The target was a mean nearest-neighbour distance of 2.450 Å, within 0.002 Å, for SiGe2 (I4_1/amd), to be reached by choosing the biaxial strain in the (001) plane. The calculations were done with PBE in CP2K. Runs were possible only at 0, +1, +2 and +3 %.

The starting point was 0 %, where the value came out as 2.438 Å.

The last value was too low. The next setting, +1 %, was taken from the side indicated by the fact that stretching a crystal usually moves its atoms apart, and the run gave 2.449 Å.

That value was close enough to 2.450 Å, and the search stopped there, having taken two runs.